For Mo2Se3S (single layer), I look for the strain along the line at right angles to a shortest lattice vector under uniaxial stress at which the band gap comes to 1.403 eV, within 0.007 eV, using PBE in CP2K 2026.2. Keep in mind that the setup allows -1, 0, +1 and +2 % and nothing else.

Starting at −1 %, I get a value of 1.495 eV. The first run was made at an extreme of the available settings, and the value obtained was too high. Only the settings on one side therefore remain, and 0 % is taken next. It gives 1.461 eV. A straight line through the last two runs reaches the target at about +1.7 %. The nearest setting available is +2 %, and it gives 1.388 eV. The target lies between the results at 0 % and +2 %, so I try +1 %, which lies between them. It gives 1.424 eV. Although 1.403 eV falls between the results for the neighbouring settings +1 % and +2 %, neither of them comes within the tolerance, so the search ends without a match. Of the two, +2 % comes closest with 1.388 eV, and interpolating linearly between them puts the target near +1.6 %.